**Adjusting biaxial strain in the (0001) plane in Ta3SnS6 (P6_3/mcm) until the density matches the target**

Using PBE in VASP, I vary the biaxial strain in the (0001) plane until the density of Ta3SnS6 (P6_3/mcm) is 6.93 g/cm³ to within 0.02 g/cm³. I can only run the calculations at -3, -2, -1 and 0 %.

Run 1 at 0 %: 6.60 g/cm³.

The current value is too low, and stretching a crystal usually lowers its density. That points me to -2 %, which came out at 6.81 g/cm³.

By a straight line through the last two results, the target lies at about -3.1 %. I ran the nearest setting, -3 %, and got 6.92 g/cm³.

This is within tolerance, so the search ends after three runs.

I list every run so far below, in the order in which it was made.

| strain (%) | density (g/cm³) |
|---|---|
| 0 | 6.60 |
| -2 | 6.81 |
| -3 | 6.92 |